The aim of this search is to find the share of Pb replaced by Hg at which the volume per atom of SnPb3 (C2/m) reaches 26.0 Å³, within 0.2 Å³. Each setting is checked by a calculation with PBEsol in the unnamed plane-wave code. The available settings are 0, 33.3, 66.7 and 100 %, and runs at any other setting are not possible.

The initial run is made at 0 % and returns 29.2 Å³. With the starting setting at the edge of what is available and its result above the target, the search can only proceed in one direction. It moves to 66.7 %, where the calculation returns 26.0 Å³. The value is close enough to the target, and the workflow ends the search at this point.